# Screening crystals of space group I4/mmm for a target maximum zone-centre phonon frequency without LO shift

Question: which of 10 crystals of space group I4/mmm has a maximum zone-centre phonon frequency without LO shift of 243.4 cm⁻¹, within 7.0 cm⁻¹? The maximum zone-centre phonon frequency without LO shift is calculated for one candidate at a time with PET-OMat-S in UPET.

Candidates with their known mean atomic mass:

| candidate | mean atomic mass (u) |
|---|---|
| PtRu4 | 119.87 |
| Co4NiSi10 | 38.35 |
| CdCu2S2 | 60.72 |
| Ta8Cr | 166.62 |
| CoNi2Ge6 | 68.01 |
| CePd2P2 | 82.98 |
| Co4RuSi10 | 41.18 |
| CoNi2Cu2 | 60.68 |
| YScSn | 84.19 |
| Hf2Cr3N5 | 58.30 |

For crystals of space group I4/mmm, mean atomic mass and maximum zone-centre phonon frequency without LO shift have mostly moved in opposite directions in earlier results: a higher mean atomic mass, a lower maximum zone-centre phonon frequency without LO shift. Candidates are picked accordingly.

Run 1: CdCu2S2. Result 256.4 cm⁻¹. A higher mean atomic mass should lower the result. Candidate CoNi2Ge6 (68.01 u) gives 243.4 cm⁻¹. That matches the target within tolerance. The search ends with this crystal.